The question is at which pressure the density of Al2Cu (antifluorite) reaches 4.7 g/cm³, within 0.1 g/cm³. I answered it with PET-OMat-S calculations in UPET. Runs are only possible at 0, 5, 10 and 20 GPa, so I'll stick to those.

I started at 0 GPa and got 4.1 g/cm³. The current value is too low. I went to 5 GPa because pressure raises the density, and that run returned 4.3 g/cm³. That step went the right way but not far enough, so I went further, to 20 GPa. It gives 4.7 g/cm³. That is within the tolerance, so I stopped there.